At what biaxial strain in the (0001) plane does the density of CuW (R-3m) come to 15.07 g/cm³, within 0.03 g/cm³? Calculations with PBEsol in GPAW 26.7.0 answer this. The available settings are limited to -2.25, -1.5, -0.75 and 0 %.

Starting at 0 %, the result is 14.73 g/cm³. Our current value is too low, and stretching a crystal usually lowers its density. The search therefore moves to −0.75 %, which gives 14.90 g/cm³. A linear estimate from the last two runs points to about −1.50 %. The nearest setting we can use is −1.5 %, and it gives 15.06 g/cm³. This lies within the tolerance around the target of 15.07 g/cm³, and the search stops after three runs.

The following table gathers every run described so far, listed in the order they were made.

```
strain (%)  density (g/cm³)
0                     14.73
−0.75                 14.90
−1.5                  15.06
```